Biaxial strain in the (0001) plane needed for a chosen band gap in WS2 (R3m)

We look for the biaxial strain in the (0001) plane at which WS2 (R3m) has a band gap of 0.92 eV, within 0.01 eV. The runs use PBE+D3(BJ) in GPAW. We can only run the calculations at -3.6, -2.4, -1.2 and 0 %.

Starting at 0 % yields 0.89 eV.

After a first run at the end of the range that came out too low, only one direction is left. -1.2 % gives 0.92 eV.

That is close enough to 0.92 eV. The search stops after two runs.